Target: a mean nearest-neighbour distance of 2.222 Å for ZrHf5N6 (P2/m), within 0.001 Å. The setting to vary is the shear strain between [010] and [001]. All runs use PBEsol in VASP. Only 0, +1.12, +2.25 and +3.38 % can be used. Other settings are not available for runs.

A first calculation at 0 % gives 2.235 Å.
No setting lies past the one used first. That first value was too high. The search can therefore move in one direction only. It moves to +1.12 %, which gives 2.229 Å.
The last two runs define a straight line. It meets the target near +2.4 %. The run is made at +2.25 %, the nearest setting, and gives 2.221 Å.
The target is met. The search ends here, after three runs.